## The biaxial strain in the (0001) plane at which InN (wurtzite) reaches a target density

The aim is to find the biaxial strain in the (0001) plane that gives InN (wurtzite) a density of 6.56 g/cm³, to within 0.01 g/cm³. We run calculations with PBE+D3 in CP2K 2026.2 to find it. The runs are limited to 0, +0.5, +1 and +1.5 %.

At +0.5 %, the first run gives 6.64 g/cm³. The result was too high, so the setting had to change. From physics, stretching a crystal usually lowers its density. This points to +1.5 %, which gave 6.56 g/cm³. This is within the tolerance, and the search is finished.